### Search over pressure for a target minimum direct gap of TiGeO4 (F-43m)

The question is which pressure brings the minimum direct gap of TiGeO4 (F-43m) to 4.45 eV within 0.02 eV. It is answered by runs with BLYP in SIESTA 5.4.2. The available settings are limited to 0, 1.5, 3, 4.5 and 6 GPa.

The search begins at 0 GPa, which gives 3.98 eV.

The first run used a setting at one end of the range. Its value was too low. Only settings on one side remain. The next run uses 1.5 GPa. It gives 4.11 eV.

By a straight line through the last two results, the target lies at about 5.4 GPa. The nearest setting available is 6 GPa. There the result is 4.46 eV.

The result is close enough to the target. No further runs are needed.